Which of 9 crystals that contain sodium has an effective electron mass of 0.54 mₑ, within 0.04 mₑ? The candidates were calculated one at a time with LDA in VASP 6.6.1 to answer this. Earlier calculations give the band gap of every candidate, and these values are collected in the following table.

```
candidate,band gap (eV)
RbNa5S6 (Amm2),0.67
KNaTaNbO6 (R3),2.18
Na3ICl2 (P-6m2),2.27
NaLiTaVO6 (R3),2.19
NaAg2PS4 (I-42m),1.49
Na3LiS4 (P-3m1),1.19
Ba6Na2TaBiO12 (R-3),2.27
Na2Li2TaNb3O12 (R3),3.16
Na2TaNbO6 (R3),2.70
```

The choice of candidates was guided by a trend seen earlier for crystals that contain sodium: where the band gap is larger, the effective electron mass is mostly larger as well.

For Ba6Na2TaBiO12, the first candidate, the calculated effective electron mass is 0.83 mₑ. The value is too high, which points to a crystal with a smaller band gap, and KNaTaNbO6, whose band gap is 2.18 eV, yields 0.54 mₑ. This crystal meets the target within the tolerance and ends the search.